This search determines the thickness of a film with (001) faces that gives CaSe (rock salt) a minimum direct gap of 2.938 eV within 0.020 eV. Each run is an r2SCAN calculation in GPAW. Only the following settings can be computed: 5.9, 8.8, 11.8 and 14.7 Å.

A first run at 11.8 Å yields 2.693 eV.

The result lies below the target. With only one run the trend is unknown, so 8.8 Å is tried next and gives 2.749 eV.

The previous step did not go far enough, so 5.9 Å is tried next, with the result 2.950 eV.

This run is within the tolerance. No further settings are tried.